**Identifying a crystal with the target longitudinal speed of sound among crystals that contain niobium**

Candidates from 10 crystals that contain niobium are calculated one by one with MACE-MPA-0 in MACE until one has a longitudinal speed of sound of 6.692 km/s within 0.090 km/s. The mean atomic mass of each candidate is already known:

\begin{tabular}{lr}
\hline
candidate & mean atomic mass (u) \\
\hline
ZrTaNbRu3 (P4mm) & 111.4 \\
Ti2NbSiC4 (P3m1) & 33.1 \\
HfNbC2 (P4/mmm) & 73.9 \\
TiNb2GeC4 (P3m1) & 44.3 \\
NbMnO4 (Cmmm) & 35.3 \\
NbCoAgRh (Pmmm) & 90.7 \\
NbAlCoPt (Pmmm) & 93.5 \\
NbIr (P4/mmm) & 142.6 \\
NbAlO4 (P2\_1/c) & 30.6 \\
Ti7NbC4 (R3m) & 39.7 \\
\hline
\end{tabular}

The choice uses the trend found earlier for crystals that contain niobium: a higher mean atomic mass mostly comes with a lower longitudinal speed of sound.

For the first candidate, NbMnO4, the longitudinal speed of sound is 7.057 km/s. The value exceeds the target, so TiNb2GeC4, with a higher mean atomic mass of 44.3 u, comes next and gives 5.955 km/s. Linearly, the last two results point to a mean atomic mass of about 38.3 u. Among the remaining candidates, Ti7NbC4 (39.7 u) is closest. It gives 6.732 km/s. It is thus the crystal sought, identified after three runs.